This section determines, by PET-MAD-S 1.6+D3(BJ) calculations in UPET, the strain along [100] under uniaxial stress for which the volume per atom of AlAsO4 (I-4) is 15.76 Å³, within 0.01 Å³. Calculations can be carried out only at the following settings: -1.5, -1, -0.5 and 0 %.

The initial run is made at 0 % and gives 15.93 Å³. At this stage the result was too high. It is known that stretching a crystal usually gives it more volume. Accordingly, the search moved to -0.5 %, where the calculated value was 15.83 Å³. A straight line through the last two runs reaches the target at about -0.85 %. The nearest available setting, -1 %, gives 15.76 Å³. As this is within the tolerance of the target value, no further runs were made. The search required three runs.